This exercise finds the biaxial strain in the (11-20) plane giving Si5Ge6C (P3m1) a density of 4.11 g/cm³, within 0.01 g/cm³. All runs are SevenNet-0 calculations in SevenNet 0.13.0. The choice of settings is limited to -2.4, -1.6, -0.8 and 0 %.

The first run, at -0.8 %, gives 4.04 g/cm³.

The value so far is too low. Since stretching a crystal usually lowers its density, the next run uses -2.4 %. It gives 4.11 g/cm³. The result lies within the tolerance, and the target of 4.11 g/cm³ is met after two runs.